# The strain along a shortest lattice vector under uniaxial stress at which InS (single layer) reaches a chosen minimum direct gap

Using PBEsol in GPAW, I searched for the strain along a shortest lattice vector under uniaxial stress at which the minimum direct gap of InS (single layer) equals 1.738 eV, within a tolerance of 0.020 eV. Only the settings 0, +1.5, +3 and +4.5 % can be run, and no values in between.

The calculation at +1.5 %, the first of the series, gave 1.937 eV. Since the value was too high and the direction was not yet known, I made a second run at +4.5 %, obtaining 1.734 eV. As this is within the tolerance, no further runs were needed. The search took two runs in total. Interpolating between the runs, exactly 1.738 eV would be reached at about +4.44 %.